**Search among films with (100) faces for a crystal with a specified ionisation energy**

From 14 films with (100) faces, a crystal with an ionisation energy of 7.9 eV, within 0.2 eV, was sought. Each candidate was calculated individually with PBEsol in GPAW.

Previously calculated values of the mean nearest-neighbour distance for the candidates are summarised below.

```
candidate       crystal structure    film  mean nearest-neighbour distance (Å)
BaCaZr2O6(100)               Imm2   8.8 Å                               2.0996
Zn2CdSeS2(100)              I-4m2   7.9 Å                               2.3399
Ba5P4(100)                   Pnma   8.3 Å                               2.9174
BPS4(100)                     I-4   7.9 Å                               1.9354
TiO2(100)                P4_2/mnm   6.9 Å                               1.8715
Cd5SeS4(100)                 Imm2   8.3 Å                               2.4788
KAg2SbTe4(100)              I-42m  11.0 Å                               2.8076
BaHfTe3(100)                 Pnma   8.0 Å                               2.8789
GeO2(100)                    Pbcn   6.5 Å                               1.8380
NbBiTe4(100)               Pmn2_1   7.6 Å                               2.7082
NaZnAs(100)                P4/nmm   4.1 Å                               2.5727
ZrTiO4(100)                  Pmma   5.8 Å                               1.9139
CuAgS(100)                   Cmcm   7.8 Å                               2.2608
Al5AsP4(100)                 Imm2   7.8 Å                               2.3485
```

Earlier results for films with (100) faces showed that those with a larger mean nearest-neighbour distance mostly had a lower ionisation energy. This guided the choice of candidates.

1. For BaHfTe3(100), the first crystal calculated, the result was 5.5 eV.
2. The value was below the target. A crystal with a smaller mean nearest-neighbour distance, CuAgS(100) at 2.2608 Å, was calculated next and yielded 5.5 eV.
3. The next candidate, GeO2(100), was chosen for its smaller mean nearest-neighbour distance of 1.8380 Å, because the previous value was too low. It gave 8.4 eV.
4. From the last two results, a straight line indicated a mean nearest-neighbour distance of about 1.9109 Å. Of the crystals not yet calculated, ZrTiO4(100) (1.9139 Å) was closest and gave 6.5 eV.
5. A linear estimate from the two most recent results put the target near a mean nearest-neighbour distance of 1.8580 Å. The closest remaining candidate was TiO2(100), with 1.8715 Å, which yielded 7.8 eV.

With this result, the crystal that was looked for had been found.